Calculations with vdW-DF-cx in SIESTA were used to determine the biaxial strain in the (0001) plane for which Mn2P2Se3S3 (R3) reaches a band gap of 1.21 eV, within 0.01 eV. The crystal structures had been relaxed beforehand with r2SCAN+rVV10. The available runs are restricted to -0.5, 0, +0.5 and +1 %, and intermediate settings were not computed.

The search began at +0.5 %, where the value is 1.19 eV. This is too low, and since one run does not show which way to go, we made a second run at 0 %, which gives 1.16 eV. The last two runs, joined by a straight line, suggest roughly +0.83 %, and the nearest setting we could use, +1 %, yields 1.21 eV. The result falls within the tolerance, so no further runs are needed. In total the search took three runs.

All of these runs are collected in the following table in the order in which they were carried out.

\begin{tabular}{lr}
\hline
strain (\%) & band gap (eV) \\
\hline
0.5 & 1.19 \\
0 & 1.16 \\
1 & 1.21 \\
\hline
\end{tabular}